We look for the pressure that gives Na6CdSn2 (C2/m) a lattice parameter a of 9.719 Å, to within 0.030 Å. Each run is an r2SCAN calculation in VASP. The choice of settings is fixed. Calculations can be done at 0, 2, 4 and 6 GPa, and at no other values.

At 0 GPa, the first run gives 10.251 Å. We know that pressure usually shortens the lattice parameters. The current value is too high. This points to 4 GPa as the next setting. The result is 9.698 Å.

That is close enough to 9.719 Å. The search stops after two runs. Exactly 9.719 Å lies at about 3.85 GPa, interpolated between runs.